The aim is to find the pressure at which Nb5CN4 (R-3m) attains a mean nearest-neighbour distance of 2.1809 Å, to within 0.0006 Å. Calculations with PBEsol in VASP provide the answer. Runs are available at 0, 1.5, 3 and 6 GPa and at no other settings.

A first run at 0 GPa returns 2.1840 Å. The value so far is too high. Since pressure usually brings the atoms closer together, the search moves to 3 GPa, which gives 2.1783 Å. A straight line through the last two runs reaches the target at about 1.6 GPa. The nearest available setting is 1.5 GPa, and it gives 2.1811 Å. With this result inside the tolerance, the search concludes.